Matching a target bulk modulus within a set of crystals of three elements

Target: a bulk modulus of 87.8 GPa, within 7.0 GPa, among 16 crystals of three elements. Each candidate is calculated in turn with AM05 in SIESTA 5.4.2. Values of mean nearest-neighbour distance from earlier calculations are given for each candidate in the table below.

```
candidate     structure  mean nearest-neighbour distance (Å)
CoNiTe4           P-3m1                                 2.56
NbNiSi     half-Heusler                                 2.43
Bi2SeO2          I4/mmm                                 2.53
GaCuO2             R-3m                                 1.89
HfSF2            P4/mmm                                 2.15
Sc2SeO2          I4/mmm                                 2.27
Cs4I3Br           Im-3m                                 3.92
NbCu3Se4          P-43m                                 2.46
LiInO            P4/mmm                                 2.16
TaNiSi     half-Heusler                                 2.43
GaIn3P4           P-43m                                 2.46
ScAlN2             R-3m                                 2.11
CuAgBr2           P-4m2                                 2.52
CaIn2Te4            I-4                                 2.86
PbClF            P4/nmm                                 2.73
TiSF2            P4/mmm                                 2.04
```

The choice was guided by earlier results for crystals of three elements: where the mean nearest-neighbour distance is larger, the bulk modulus is mostly lower.

The first candidate is CoNiTe4, with a bulk modulus of 59.5 GPa. Too low. Next comes NbNiSi, whose mean nearest-neighbour distance is smaller (2.43 Å). Result: 192.4 GPa. A straight line through the last two points meets the target at a mean nearest-neighbour distance of about 2.53 Å. Bi2SeO2 is taken as nearest, at 2.53 Å, and gives 84.0 GPa. The target of 87.8 GPa is met by this crystal. The search is complete after three runs.